**Screening crystals of space group P-4m2 by maximum zone-centre phonon frequency without LO shift**

Which of 12 crystals of space group P-4m2 has a maximum zone-centre phonon frequency without LO shift of 417.9 cm⁻¹, within 20.0 cm⁻¹? Candidates are calculated one at a time with PET-MAD-S 1.6 using UPET. The table below lists the mean nearest-neighbour distance of each candidate. These values come from earlier calculations.

| candidate | mean nearest-neighbour distance (Å) |
|---|---|
| La3Sc3Hg2C2 | 2.5670 |
| B2PN | 1.7450 |
| HfSnC2 | 2.1802 |
| NaCuSnN2 | 2.2337 |
| Al3Ga3Ag2 | 2.8375 |
| TaW7 | 2.6124 |
| LuVN2F2 | 1.9949 |
| KNaPbN2 | 2.4319 |
| TaSiC2 | 1.9595 |
| ZrSiC2 | 1.9981 |
| Y3AgAs2Te2 | 2.8126 |
| CsYCdN2 | 2.5144 |

Among crystals of space group P-4m2, a larger mean nearest-neighbour distance usually goes with a lower maximum zone-centre phonon frequency without LO shift. The search uses this to pick the next candidate.

For TaW7, the first candidate, the maximum zone-centre phonon frequency without LO shift is 248.5 cm⁻¹. The value is too low. The next crystal, NaCuSnN2, has a smaller mean nearest-neighbour distance of 2.2337 Å. The result is 459.0 cm⁻¹. A linear estimate from the last two results points to a mean nearest-neighbour distance near 2.3076 Å. The closest remaining candidate is KNaPbN2 (2.4319 Å). Its result is 421.7 cm⁻¹. This crystal is the one that was searched for.